Here the question is which of 12 crystals of space group R-3m reaches a shear modulus of 41 GPa within 5 GPa, answered by calculating one candidate at a time with MACE-MPA-0 in MACE 0.3.16. For reference, the table below lists the mean nearest-neighbour distance of all candidates, taken from earlier calculations.

```
candidate    mean nearest-neighbour distance (Å)
Ta2Co3Ag                                  2.5743
Hf4WSi5                                   2.6165
Ta3Fe3S8                                  2.2831
LaNd3Zr4O14                               2.1803
LaCdPO                                    2.4752
Zr5As3C2                                  2.5293
HfCrC2                                    2.1320
Y4CdAgHg2                                 3.1730
ZrTiO4                                    2.1164
CsTe2Se6                                  2.7336
Ti3Nb2N5                                  2.1294
TiNiSi4                                   2.3822
```

In earlier results for crystals of space group R-3m, a larger mean nearest-neighbour distance usually came with a lower shear modulus. Candidates were selected with this in mind. The first candidate is TiNiSi4, with a calculated shear modulus of 64 GPa. Too high. A crystal with a larger mean nearest-neighbour distance is chosen, Zr5As3C2 (2.5293 Å), and gives 86 GPa. With Zr5As3C2, the result departs from the target instead of approaching it, so the mean nearest-neighbour distance cannot be the only factor. As the value is above the target, CsTe2Se6 is chosen next for its larger mean nearest-neighbour distance of 2.7336 Å, and it gives 4 GPa. A straight line through the last two results puts the target at a mean nearest-neighbour distance of about 2.6414 Å. Of the remaining candidates, Hf4WSi5 comes nearest (2.6165 Å) and gives 46 GPa. Because this result lies within the tolerance, this crystal is the one sought, identified after four runs.